I sought the share of Mg replaced by Ca at which the volume per atom of MgTe2 (Pa-3) comes to 29.8 Å³ with a tolerance of 0.3 Å³, running r2SCAN calculations in VASP at several settings. The available data are limited to the settings 0, 25, 50, 75 and 100 %.

A first calculation at 50 % yields 32.7 Å³. The value is above the target, and a single run does not show which way to go. A second calculation at 0 % gives 29.6 Å³. This meets the target of 29.8 Å³ within the tolerance, which concludes the search.